Calculations with r2SCAN+rVV10 in VASP, made for one candidate at a time, are used to identify which of 9 crystals that contain cadmium has an effective electron mass of 0.044 mₑ, within 0.010 mₑ.

Each candidate's band gap, from earlier calculations, appears in the table below.

| candidate | structure | band gap (eV) |
|---|---|---|
| Cd5TeSe4 | I-4m2 | 0.9 |
| CdHgI4 | P-4m2 | 1.9 |
| Cd2SeS | P-4m2 | 1.2 |
| LiCdAs | half-Heusler | 0.4 |
| CdGeO2 | P4mm | 0.7 |
| Cd5Te3Se2 | I-4m2 | 1.0 |
| Mg5CdPb6O12 | I4mm | 1.6 |
| CsCdF3 | cubic perovskite | 4.1 |
| NaCdF3 | cubic perovskite | 3.2 |

Among crystals that contain cadmium, a larger band gap has mostly gone with a larger effective electron mass in earlier results. The choice of candidate follows this. First in line is CdHgI4. Its calculated effective electron mass is 0.259 mₑ. Too high a result leads to CdGeO2, a candidate with a smaller band gap (0.7 eV). The calculation gives 0.445 mₑ. The result for CdGeO2 moved away from the target, against the rule of thumb, so the band gap is not all that determines the outcome. The search continues. A smaller band gap is needed after this high result, and LiCdAs, at 0.4 eV, is calculated next, giving 0.038 mₑ. The result matches the target of 0.044 mₑ within the tolerance, so this is the crystal that was looked for.